The pressure at which the lattice parameter a of WS2 (R3m) attains 3.136 Å, within 0.002 Å, was located by means of PBE+D3(BJ) calculations in GPAW. Runs are available at 0, 1.5, 3 and 4.5 GPa and at no other settings.

At 0 GPa, the initial run gave a value of 3.156 Å. It is known that pressure usually shortens the lattice parameters. With the current value too high, the search moved to 3 GPa, where the result was 3.135 Å. The result is within the tolerance, and no further runs were needed. In total the search took two runs.